For Sr2HfTiO6 (I4/m), the question is which biaxial strain in the (001) plane gives a density of 6.11 g/cm³ within 0.02 g/cm³. Each run is a PET-OMat-S calculation in UPET. The entries for this crystal cover 0, +1.2, +2.4 and +3.6 % and no other settings.

First run: +1.2 %, giving 6.22 g/cm³.

The last result is too high. As stretching a crystal usually lowers its density, the next candidate is +2.4 %, whose run gives 6.12 g/cm³.

The result lies within the tolerance, and the search stops here.